This search addresses the biaxial strain in the (001) plane at which GaMo3 (Pm-3n) attains a density of 9.57 g/cm³ (tolerance 0.03 g/cm³), using VASP 6.6.1 at the PBE level. The accessible settings were limited to -2, -1, 0, +1 and +2 %, and no intermediate values were considered.

The first run, at +2 %, gives 9.42 g/cm³. The current value was too low. Given that stretching a crystal usually lowers its density, a run at 0 % was carried out, and 9.69 g/cm³ was found. The target is estimated at roughly +0.9 % by a straight line through the last two points. The calculation is performed at the nearest available setting, +1 %, giving 9.56 g/cm³. With this value, the target of 9.57 g/cm³ is reached within the tolerance after three runs, and the search was stopped.